## Finding the biaxial strain in the (0001) plane that gives Hf3Ge3N8 (P-6) the wanted effective hole mass

At which biaxial strain in the (0001) plane does the effective hole mass of Hf3Ge3N8 (P-6) reach 1.31 mₑ, within 0.01 mₑ? We answer this with TPSS calculations in VASP. All structures come from a prior relaxation with r2SCAN. The workflow accepts only -3, -2, -1 and 0 % as settings, so the answer has to come from this list.

The first run, at −1 %, gives 1.38 mₑ. This is too high, and one run does not show which way to go, so we try −3 % next. It gives 1.51 mₑ. The linear estimate from the last two runs points to about +0.1 %, so we run the nearest setting, 0 %, and get 1.32 mₑ. The result falls within the tolerance, and we stop after three runs.